Search over 12 crystals that contain germanium for a minimum direct gap of 0.541 eV within 0.100 eV. Method: LDA in GPAW 26.7.0, one candidate per run. Before these calculations, the structures were relaxed using PBE.

Known mean atomic mass of each candidate:

```
candidate  structure  mean atomic mass (u)
GeO2        P4_32_12                  34.9
HfGeO4         I-4m2                  52.5
MgGeP2         I-42d                  39.7
Li8SiGeO8       Amm2                  15.8
GeC2O6          C222                  21.4
GeO2            Pa-3                  34.9
MgGeO3        I4/mcm                  29.0
SiGeO4           I-4                  27.5
ZrHf2GeO8       Amm2                  54.1
Zr2HfGeO8         P1                  46.8
RbCdGeAs2        P-1                  84.1
Si2GeSnO8         P1                  31.3
```

Earlier results for crystals that contain germanium show that those with a higher mean atomic mass mostly have a smaller minimum direct gap. This guides the choice. For Li8SiGeO8, tried first, the minimum direct gap comes out at 4.362 eV. Too high. Next is ZrHf2GeO8, whose mean atomic mass is higher (54.1 u). Result: 2.393 eV. To come down, the search turns to a higher mean atomic mass: RbCdGeAs2 (mean atomic mass 84.1 u) yields 0.623 eV. This is the crystal sought. The search took three runs.